## Which of the crystals that contain selenium reaches the target minimum direct gap

Among 8 crystals that contain selenium, we look for a minimum direct gap of 2.079 eV, within 0.090 eV, and run HISS in the unnamed plane-wave code on one candidate at a time. Before these calculations, we relax the crystal structures with HSE06+D3. The known mean atomic mass of all candidates appears in the table below.

\begin{tabular}{lrr}
\hline
candidate & structure & mean atomic mass (u) \\
\hline
Se2C & P4\_2/mnm & 56.7 \\
Se2C & rutile & 56.7 \\
SeCO & R3m & 35.7 \\
H27SeC17 & P-1 & 6.9 \\
WSe2 & P6\_3/mmc & 113.9 \\
GaSe & R3m & 74.3 \\
H4SeC7 & Pbca & 13.9 \\
H4SeCN2 & Pmc2\_1 & 15.4 \\
\hline
\end{tabular}

The choice follows a trend in earlier results for crystals that contain selenium: a higher mean atomic mass usually comes with a smaller minimum direct gap.

The search starts with H4SeCN2 and yields 4.465 eV.

Too high. The next candidate, GaSe, has a higher mean atomic mass (74.3 u) and yields 2.286 eV.

The result exceeds the target. We therefore pick WSe2, whose mean atomic mass is higher at 113.9 u, and obtain 2.124 eV.

WSe2 yields 2.124 eV and so meets the target. The search takes three runs.